## The mean nearest-neighbour distance of crystals that contain potassium: a search for a given value

Of 12 crystals that contain potassium, the aim was to identify one with a mean nearest-neighbour distance of 2.09 Å, to within 0.05 Å. The mean nearest-neighbour distance was obtained with PBEsol in VASP, candidate by candidate.

For all candidates, the mean atomic mass had already been established. It is listed below.

| candidate | structure | mean atomic mass (u) |
|---|---|---|
| KZnSb | P6_3/mmc | 75 |
| CsKInAgCl6 | P4/nmm | 61 |
| KFeS2 | C2/c | 40 |
| KZrPBr2 | P-6m2 | 64 |
| KLaZrTiO6 | F-43m | 41 |
| KAuCl4 | P2_1/c | 63 |
| KPb | P4/mmm | 123 |
| KNaBr2 | P4/mmm | 55 |
| K2AgI3 | P-3m1 | 94 |
| CsK2GaCl6 | Fm-3m | 49 |
| KPb3 | Cu3Au type | 165 |
| KNaNiF4 | I4mm | 28 |

Previous results for crystals that contain potassium indicated that the mean atomic mass and the mean nearest-neighbour distance mostly rose together, with a higher mean atomic mass usually meaning a larger mean nearest-neighbour distance. This informed the selection.

1. For the first candidate, KNaBr2, the calculation gave a mean nearest-neighbour distance of 3.14 Å.
2. The result was too high. A candidate with a lower mean atomic mass was therefore chosen, KNaNiF4 at 28 u, and it gave 2.11 Å.

It was thus the crystal the search had aimed at, and no further candidates were examined.